### Which of the crystals that contain titanium has the wanted density of states near the Fermi level

Which of 13 crystals that contain titanium has a density of states near the Fermi level of 0.440 states/eV per atom, within 0.030 states/eV per atom? The density of states near the Fermi level is calculated for one candidate at a time, with PBEsol in FLEUR MaX-R8.1. Geometry relaxation was done separately, using LDA.

The mean atomic mass is already known for every candidate:

| candidate | structure | mean atomic mass (u) |
|---|---|---|
| Ti2NiPtSi4 | Pm | 57.73 |
| TiClF | P6_3/mmc | 34.10 |
| TiTaN2 | P-6m2 | 64.21 |
| ZrTiN2 | P4/mmm | 41.78 |
| TiNbCo6 | P4/mmm | 61.80 |
| TiTaSi2 | Cmmm | 71.25 |
| TiMo | Cmme | 71.91 |
| HfTiVO6 | P3m1 | 41.48 |
| TiNi | Cmcm | 53.28 |
| TiMoN2 | P-3m1 | 42.96 |
| TiW3 | P2/m | 149.85 |
| ZrTiGe2 | Amm2 | 71.09 |
| ZrTiSiGe | Pmm2 | 59.95 |

Earlier results for crystals that contain titanium show a trend. Those with a higher mean atomic mass mostly have a higher density of states near the Fermi level. This guides the choice of the next candidate. First: TiMoN2. Result: 0.257 states/eV per atom. Too low. So the next pick has a higher mean atomic mass. ZrTiSiGe, with 59.95 u, gives 0.403 states/eV per atom. Drawing a straight line through the last two results gives a mean atomic mass of about 64.26 u. TiTaN2, at 64.21 u, is the nearest candidate left. Its result is 0.427 states/eV per atom. This crystal fits. The search is complete after three runs.